Using PBEsol in VASP 6.6.1, we determine the share of Te replaced by S at which ZnCdTeSe (R3m) attains a mean nearest-neighbour distance of 2.49 Å, to within 0.01 Å. We compute this quantity only at 0, 33.3, 66.7 and 100 %.

The first run, at 66.7 %, gives 2.46 Å.
A second run at 100 % gives 2.44 Å. It is needed because the first value is too low and one run does not show which way to move.
We reverse direction and run at 33.3 %, because the last step led away from the target, and obtain 2.49 Å.
This run satisfies the tolerance and completes the search.